Which pressure gives LiNbS2 (P6_3/mmc) the wanted lattice thermal conductivity at 300 K

The target is a lattice thermal conductivity at 300 K of 15.6 W/(m K) for LiNbS2 (P6_3/mmc), within 0.5 W/(m K), and the setting to find is the pressure. The runs used PBEsol in VASP 6.6.1. The setup allows runs at 0, 3, 6 and 12 GPa and at no other settings.

Run one, at 3 GPa: 17.8 W/(m K). The value is too high. With only one run the direction is unknown, so I tried 0 GPa, which gives 15.3 W/(m K). That is within the tolerance of the target, so the search ends here. Between the runs, interpolation gives 15.6 W/(m K) at about 0.36 GPa.